Search for a wanted band gap among sheets that contain bromine

Out of 9 sheets that contain bromine, one with a band gap of 2.4 eV is wanted, within 0.2 eV. The band gap of each candidate is calculated separately, with PBEsol in VASP. From earlier calculations, the mean nearest-neighbour distance is already known for each candidate. The values are as follows.

```
candidate   mean nearest-neighbour distance (Å)
SrIBr                                    3.1172
MnCdBr3Cl                                2.6280
ZnSnI2Br4                                2.6603
LiBr                                     2.5004
SbBrO                                    2.5294
In4BrCl3                                 2.8409
AlGa3P2Br2                               2.4522
Cr2SBr2O                                 2.2650
HgGeBr6                                  2.5318
```

For sheets that contain bromine, earlier results indicate that the band gap is mostly larger where the mean nearest-neighbour distance is larger. The choice of candidates follows this trend. We start with SrIBr, which gives 4.4 eV. This is too high, so the next candidate has a smaller mean nearest-neighbour distance: In4BrCl3, whose mean nearest-neighbour distance is 2.8409 Å. It gives 2.4 eV. That value is close enough to 2.4 eV, so this crystal is the one sought, found after two runs.